Target mean nearest-neighbour distance of MnCdTe2 (P312) reached through the share of Cd replaced by Zn

For MnCdTe2 (P312), the share of Cd replaced by Zn giving a mean nearest-neighbour distance of 2.9357 Å (within 0.0010 Å) is determined by a series of SevenNet-l3i5 runs in SevenNet 0.13.0. Calculations are available for 0, 33.3, 66.7 and 100 % only.

At 100 %, the first run yields 2.8821 Å. A value that is too low was obtained in the first run, which used the extreme setting. Only one side is therefore left, and 33.3 % is run next, giving 2.9328 Å. The last step went the right way but not far enough, so 0 %, further on, is tried next. It gives 2.9360 Å. This result lies within the tolerance, so no further runs are made.